Using PBEsol in CP2K, we searched for the share of Ru replaced by Ag at which the density of states near the Fermi level of Ru6WMo (P-6m2) equalled 0.935 states/eV per atom within 0.020 states/eV per atom. We took the crystal structures as previously relaxed with r2SCAN. Only 0, 5.56, 8.33 and 16.67 % were open to calculation, so the answer had to be chosen from among these values.

Starting at 5.56 %, we found 0.891 states/eV per atom.
Too low, but one run alone did not reveal which way to move. A run at 0 % followed and gave 0.985 states/eV per atom.
The settings 0 % and 5.56 % were neighbours, and the target of 0.935 states/eV per atom lay between their results. Neither result fell within the tolerance, so the search ended without a match. The closer of the two was 5.56 %, with 0.891 states/eV per atom. A straight line between the two results reached the target at about 3.0 %.